## The strain along [001] under uniaxial stress that gives Ti3Sn (Cu3Au type) a chosen uniaxial stress

At which strain along [001] under uniaxial stress does Ti3Sn (Cu3Au type) have a uniaxial stress of 0.22 GPa, to within 0.03 GPa? We address this with PBE calculations in SIESTA. Only the settings -1.5, -0.75, +0.75 and +1.5 % were available for the runs.

Run one is at -0.75 %, with a result of -0.25 GPa.

The value obtained so far is too low. Since more stretching needs more tensile stress, the search moves to +0.75 %. This run gives 0.22 GPa. This value meets the target of 0.22 GPa within the tolerance. The search is complete.